To find the pressure at which the maximum zone-centre phonon frequency without LO shift of AlCuAg (P3m1) comes to 276.5 cm⁻¹ within 2.0 cm⁻¹, we ran EAM calculations in LAMMPS 22 Jul 2025. Calculations could be set up at 0, 3, 6 and 9 GPa and at no other settings.

We started at 0 GPa, which gave 260.4 cm⁻¹. After the first run at the end of the range gave too low a value, the only settings left were on one side of it. We ran 3 GPa next. The result was 272.6 cm⁻¹. Still short of the target, though moving the right way. We went on to 6 GPa, which gave 283.1 cm⁻¹. We found no setting that hit 276.5 cm⁻¹ within the tolerance. The neighbouring settings 3 GPa and 6 GPa fell on either side of it, and the closer result came from 3 GPa, at 272.6 cm⁻¹. A straight line through both results crossed the target near 4.1 GPa.

The runs described above are collected in the following table, in the order they were made.

| pressure (GPa) | max. phonon at Γ, no LO shift (cm⁻¹) |
|---|---|
| 0 | 260.4 |
| 3 | 272.6 |
| 6 | 283.1 |